Calculations with PBE in VASP 6.6.1 are used to answer one question: at which pressure does AgW (CsCl type) reach a density of 14.850 g/cm³, within 0.030 g/cm³? Not every setting can be computed. The runs are limited to 0, 2, 4 and 8 GPa.

We start at 2 GPa. The result is 14.695 g/cm³.

Here the result is too low. Since pressure raises the density, we can tell where to look rather than guess. The next run uses 8 GPa, and it yields 15.094 g/cm³.

A linear estimate from the last two runs puts the target at about 4.3 GPa. The closest setting we can use is 4 GPa, and it gives 14.833 g/cm³.

This is within the tolerance of the target, so the search ends after three runs.